At which strain along [010] under uniaxial stress does ReMoS4 (Cm) have a density of states near the Fermi level of 0.427 states/eV per atom, within 0.005 states/eV per atom? The calculations below, done with PBE+D3(BJ) in VASP, answer this. We can only run the calculations at -2.4, -1.2, 0, +1.2 and +2.4 %.

The first setting is 0 %. The result is 0.447 states/eV per atom.

This is above the target, and the direction is not yet known. A second run at −1.2 % gives 0.424 states/eV per atom.

This lies within the tolerance of the target, which ends the search.

Between the runs, interpolation gives 0.427 states/eV per atom at about −1.04 %.